Selecting one of the crystals of three elements by its maximum zone-centre phonon frequency without LO shift

In this exercise, the maximum zone-centre phonon frequency without LO shift of 11 crystals of three elements is calculated candidate by candidate with MACE-MPA-0 in MACE 0.3.16, until one is found at 326.59 cm⁻¹ within 20.00 cm⁻¹.

Earlier calculations provide the volume per atom for every candidate. These values are collected below.

| candidate | structure | volume per atom (Å³) |
|---|---|---|
| GdPtSn2 | P4/mmm | 22.62 |
| ZrGeO4 | P-4m2 | 11.04 |
| W5Si7Ge3 | Fmm2 | 14.01 |
| SiCO4 | P4/nbm | 7.02 |
| Ga6AgPd | P4/mmm | 18.86 |
| HfGeO4 | Pc | 10.71 |
| Al8Cu3Ir | C2 | 15.16 |
| Ga3AlAs4 | P3m1 | 23.66 |
| YNiCu | Imma | 16.23 |
| ZnFe6Sn | P2/m | 13.49 |
| InNi2Ag | P-6m2 | 16.66 |

The choice is guided by a tendency seen in earlier results for crystals of three elements: a larger volume per atom mostly goes with a lower maximum zone-centre phonon frequency without LO shift.

The first calculation, for Ga6AgPd, yields a maximum zone-centre phonon frequency without LO shift of 234.92 cm⁻¹.

This is too low, so a crystal with a smaller volume per atom is taken next: InNi2Ag, with a volume per atom of 16.66 Å³. It gives 245.52 cm⁻¹.

The value lies below the target, which points to a crystal with a smaller volume per atom. For Al8Cu3Ir, with 15.16 Å³, the result is 331.16 cm⁻¹.

The value is within the tolerance of the target, and this crystal is the one sought.